For MgZnCd2S4 (P3m1), we seek the thickness of a film with (11-20) faces giving a band gap of 2.34 eV, with a tolerance of 0.04 eV, from PBEsol calculations carried out in Quantum ESPRESSO. Calculations are available only at 4, 6, 8 and 10 Å.

The calculation at 4 Å, the starting point, gives 2.77 eV. At the extreme setting the first result was too high, which leaves settings on one side only. The next run, at 6 Å, gave 2.35 eV. This result lies within the tolerance, which ends the search after two runs.